# Density of states near the Fermi level as the selection criterion among films that contain molybdenum

This search looked for a density of states near the Fermi level of 0.95 states/eV per atom, within 0.03 states/eV per atom, among 13 films that contain molybdenum. The density of states near the Fermi level was computed candidate by candidate with PBEsol in Quantum ESPRESSO.

For reference, the candidates' mean nearest-neighbour distances from earlier calculations were as follows.

```
candidate       crystal structure                    film  mean nearest-neighbour distance (Å)
MoB2(10-11)                P6/mmm                   8.2 Å                                 1.90
ZrHfMo2C4(010)               C2/m                   4.7 Å                                 2.11
Nb2Mo3(110)                I4/mmm                   6.7 Å                                 2.67
TaW2Mo(010)                     –  9 Å, Mo at the surface                                 2.68
NiMo3(111)             Cu3Au type                   6.6 Å                                 2.64
W2Mo(10-10)             CdI2 type                  15.4 Å                                 2.64
TiMoC2(10-10)                R-3m                   5.3 Å                                 1.98
W2Mo5(0001)                  R-3m                  19.0 Å                                 2.64
Ag2Mo3(001)                     –  8 Å, Ag at the surface                                 2.74
MoB4(110)                    Immm                   7.6 Å                                 1.82
MoP4(001)                    C2/c                  10.8 Å                                 2.22
VMoC2(10-10)                 R-3m                   5.2 Å                                 1.94
TiNbMo2(010)                    –  9 Å, Nb at the surface                                 2.65
```

Among films that contain molybdenum, a larger mean nearest-neighbour distance had mostly gone with a higher density of states near the Fermi level in earlier results. The search used this as a guide, within films that contain molybdenum only. The first calculation, for MoP4(001), returned 0.30 states/eV per atom. Too low. A larger mean nearest-neighbour distance was sought, and Ag2Mo3(001), at 2.74 Å, gave 0.96 states/eV per atom. This was the crystal sought, and the search for 0.95 states/eV per atom ended after two runs.